Using MACE-MPA-0 in MACE 0.3.16, we calculate the change in volume per atom of 14 antimony-doped crystals one by one until a value of 1.39 %, within 0.20 %, is found. The following table gives the distance to the site's neighbours for each candidate. All values come from earlier calculations.

| candidate | crystal structure | defect | mean distance to neighbours (Å) |
|---|---|---|---|
| Y4MgZnSe8 | F-43m | Sb-doped, cell of 28 atoms | 2.942 |
| Ti2SnC | P6_3/mmc | Sb-doped, +1.6% biaxial strain in the (0001) plane, cell of 32 atoms | 3.076 |
| Mg3Zn2O5 | R-3m | Sb-doped, cell of 40 atoms | 2.282 |
| CaPbF4 | R-3m | Sb-doped, −1% biaxial strain in the (0001) plane, cell of 24 atoms | 2.386 |
| Cd2TeSe | P3m1 | Sb-doped, cell of 36 atoms | 2.790 |
| MgZnSeS | Pmm2 | Sb-doped, cell of 32 atoms | 2.780 |
| SiSn | Cm | Sb-doped, cell of 32 atoms | 2.732 |
| Mg3Se2S | P3m1 | Sb-doped, cell of 24 atoms | 2.716 |
| SiGe | zinc blende | Sb-doped, cell of 32 atoms | 2.633 |
| GeSn | R-3m | Sb-doped, cell of 28 atoms | 2.788 |
| TaNbCN | R3m | Sb-doped, cell of 28 atoms | 2.407 |
| YAl2Ru3 | P6/mmm | Sb-doped, cell of 36 atoms | 2.597 |
| PbTe | rock salt | Sb-doped, cell of 32 atoms | 3.205 |
| NaPN2 | I-42d | Sb-doped, cell of 32 atoms | 1.981 |

We know from earlier results that, within antimony-doped crystals, a larger distance to the site's neighbours usually comes with a smaller change in volume per atom, and we let this guide the choice.

Starting with Sb-doped Ti2SnC, we obtain a change in volume per atom of -0.26 %. The result lies below the target, and we therefore turn to a crystal with a smaller distance to the site's neighbours: Sb-doped Cd2TeSe, whose distance to the site's neighbours is 2.790 Å. It gives 0.01 %. This is too low, so the next candidate should have a smaller distance to the site's neighbours. We take Sb-doped YAl2Ru3, with a distance to the site's neighbours of 2.597 Å, and obtain 1.20 %. This crystal therefore meets the target of 1.39 % within the tolerance, and the search ends after three runs.